Screening of crystals of space group R-3m for a target mean nearest-neighbour distance

Among 9 crystals of space group R-3m, the one with a mean nearest-neighbour distance of 2.1672 Å, within 0.0300 Å, is sought. The mean nearest-neighbour distance is calculated for one candidate at a time with PET-MAD-S 1.6 in UPET.

Known values of the mean atomic mass are collected for every candidate in the table below.

| candidate | mean atomic mass (u) |
|---|---|
| Al2BiP | 73.5 |
| YHfC2 | 72.9 |
| ZrHf2SnH8 | 47.9 |
| Al4Ni3 | 40.6 |
| Sc2GeTe | 72.5 |
| Y2Sc5N7 | 35.8 |
| Ti2Ta2VC5 | 56.9 |
| ZnGeN2 | 41.5 |
| Li2Co3BiO8 | 37.7 |

Among crystals of space group R-3m, earlier results indicate that the mean nearest-neighbour distance is mostly larger where the mean atomic mass is higher. This trend was used in selecting candidates.

The calculation for Sc2GeTe, chosen as the first candidate, gives 2.7960 Å. With the result above the target, Li2Co3BiO8 is selected next for its lower mean atomic mass of 37.7 u. This yields 1.9288 Å. A straight line through the last two results places the target at a mean atomic mass of about 47.3 u. Of the remaining candidates, ZrHf2SnH8 (47.9 u) comes closest and gives 2.0235 Å. As the value falls short of the target, a candidate with a higher mean atomic mass is chosen, namely Ti2Ta2VC5 (56.9 u), which yields 2.1681 Å. This crystal is thus the one sought, and no further candidates were calculated. In total, four runs were made.